Among 12 crystals that contain iron, I searched for a Young's modulus of 124.7 GPa within 7.0 GPa, running SevenNet-l3i5 in SevenNet for one candidate at a time.

Each candidate already has a calculated volume per atom from earlier work. These are the values:

| candidate | structure | volume per atom (Å³) |
|---|---|---|
| Fe3Rh3SiGe2 | P-6 | 14.2 |
| MnFe2Ni5Pd4 | Pmm2 | 12.7 |
| FeNiRu2Si8 | R3m | 13.9 |
| MnFe3Co4P4 | Pm | 10.9 |
| FeBiCl | Pmn2_1 | 21.7 |
| TiTaFe2 | Heusler | 13.7 |
| FeRhSi | P-62m | 13.6 |
| FeW3 | Fm-3m | 15.3 |
| FeNiMo4B4 | C2/m | 10.4 |
| MnFeCo3Ni3 | P-4m2 | 11.0 |
| Sr2Fe2O5 | P4/mmm | 13.3 |
| Fe2Sn3Pb | Fmm2 | 20.1 |

In crystals that contain iron, the volume per atom and Young's modulus have mostly moved in opposite directions in earlier results: a larger volume per atom, a lower Young's modulus. That is used to pick the next candidate.

1. First candidate: Sr2Fe2O5, with a Young's modulus of 142.6 GPa.
2. That is above target. Next is Fe3Rh3SiGe2, with a larger volume per atom of 14.2 Å³. Result: 113.7 GPa.
3. A linear estimate through the last two runs gives about 13.9 Å³ in volume per atom. The closest candidate not yet run is FeNiRu2Si8, at 13.9 Å³. It gives 60.1 GPa.
4. Contrary to the rule of thumb, FeNiRu2Si8 lands further from the target, so more than volume per atom matters. Since the value is too low, a smaller volume per atom is needed. FeRhSi, with 13.6 Å³, gives 125.7 GPa.

This crystal meets the target within the tolerance. Total: four runs.